## Biaxial strain in the (0001) plane and the mean nearest-neighbour distance of ZrReMo2S8 (P3m1)

The biaxial strain in the (0001) plane is varied until the calculated mean nearest-neighbour distance of ZrReMo2S8 (P3m1) comes within 0.002 Å of 2.428 Å. All runs use PBE+D3(BJ) in GPAW. The setting can take only the values -2.4, -1.2, 0, +1.2 and +2.4 %, and no others are available for calculation.

Starting at +2.4 %, the calculation gives 2.454 Å. At this stage the result was too high. It is known that stretching a crystal usually moves its atoms apart. Accordingly, the search moved to 0 %, where the calculated value was 2.435 Å.

A linear estimate from the last two runs places the target near -0.9 %. The closest available setting is -1.2 %, which gives 2.428 Å. This satisfies the tolerance. In total the search comprised three runs.